Control of density in GaInTl2Se4 (I-42m) by strain along [001] under uniaxial stress

For GaInTl2Se4 (I-42m), we seek the strain along [001] under uniaxial stress that yields a density of 6.437 g/cm³ to within 0.005 g/cm³, by means of SevenNet-0 calculations in SevenNet 0.13.0. The settings considered here are limited to 0, +1.5, +3 and +4.5 %.

Starting at +1.5 %, we obtain 6.503 g/cm³. The present value is too high. Because stretching a crystal usually lowers its density, the appropriate next setting is +4.5 %, and this yields 6.435 g/cm³. This value meets the target within the tolerance, and no further calculations are required. Interpolation indicates that exactly 6.437 g/cm³ corresponds to roughly +4.41 %.